**A search for a wanted effective electron mass among crystals that contain tantalum**

There are 16 crystals that contain tantalum to choose from. The aim is an effective electron mass of 1.296 mₑ, within 0.090 mₑ. Candidates are calculated one after the other with PBEsol in GPAW 26.7.0.

The following table lists the minimum direct gap of the candidates. Each value is taken from earlier calculations.

```
candidate	minimum direct gap (eV)
TaAgS3 (R3c)	0.853
MgTa2O6 (P4_2/mnm)	2.921
Sr2TaBiO6 (C2/m)	2.411
TaV2SbO10 (P4)	2.213
Sr2TaInO6 (Fm-3m)	4.256
ScTaGe2O6 (Fm-3m)	1.650
LuScTaNbO8 (P2)	3.684
NaTaS3 (R3c)	0.786
ScTaO4 (Pc)	3.049
CaTaNO2 (P4/mmm)	0.357
LaTaSn2O6 (Fm-3m)	1.171
YTaGe2O6 (Fm-3m)	1.321
Lu2TaNbO8 (P2)	3.654
K3Ta2NbO9 (P4/mmm)	2.215
TaCu3S4 (I-42m)	0.715
YTaO4 (P2/c)	4.370
```

Among crystals that contain tantalum, a larger minimum direct gap mostly goes with a larger effective electron mass. Earlier results show this. We use it to choose the next candidate.

1. The first crystal tried is YTaO4. The result is 1.693 mₑ.
2. The value lies above the target. So the next candidate should have a smaller minimum direct gap. We take LuScTaNbO8, whose minimum direct gap is 3.684 eV. The result is 2.642 mₑ.
3. The result for LuScTaNbO8 moved away from the target. This goes against the rule of thumb. So the minimum direct gap is not all that counts. The search goes on. Since the result is too high, the next candidate has a smaller minimum direct gap. It is TaV2SbO10, whose minimum direct gap is 2.213 eV. The calculation gives 1.250 mₑ.

The result lies within the tolerance. So this is the crystal sought.